The target was a formation energy of -0.202 eV/atom, within 0.020 eV/atom, and the candidates were 11 crystals that contain tungsten. I calculated them one at a time with PET-MAD-S 1.6 in UPET.

Earlier calculations had given the volume per atom for every candidate, listed below.

| candidate | structure | volume per atom (Å³) |
|---|---|---|
| AlWBi | I4mm | 18.7 |
| TiWSi2 | Pmm2 | 14.5 |
| Ti2V2WC5 | R3m | 9.7 |
| V2W2Si5Ge3 | Pm | 13.6 |
| Hf3W4Si5 | Cm | 16.5 |
| WP | NiAs type | 14.5 |
| ZrWS2 | Pmm2 | 15.9 |
| ZrTaWC3 | P-3m1 | 11.4 |
| W2MoSi5Ge | C2 | 13.5 |
| HfNbW4C6 | P3m1 | 10.8 |
| NbW3 | Cmmm | 16.4 |

Among crystals that contain tungsten, earlier results showed volume per atom and formation energy mostly rising together: a larger volume per atom usually meant a higher formation energy. This guided the choice. First I calculated ZrTaWC3. Its formation energy was -0.561 eV/atom. That was too low, so I took a crystal with a larger volume per atom next: V2W2Si5Ge3, with a volume per atom of 13.6 Å³. It gave -0.190 eV/atom. That was within the tolerance of the target, so this crystal was the one I was looking for.